Finding the isotropic strain at which MoTe2 (P6_3/mmc) has the desired volume per atom

The aim is to find the isotropic strain at which the volume per atom of MoTe2 (P6_3/mmc) comes to 23.88 Å³, within 0.10 Å³. Calculations with PBEsol in the unnamed code are used for this. Only the settings 0, +0.6, +1.2, +1.8, +2.4 and +3 % are available for runs.

The first run, at 0 %, gives 22.69 Å³. It is known that a stretched lattice has more volume per atom. With the current value too low, this points to +1.8 % as the next setting, which gives 23.94 Å³. Since this is within the tolerance, the search is closed, having taken two runs in total. An interpolation between the runs places the exact target of 23.88 Å³ at about +1.714 %.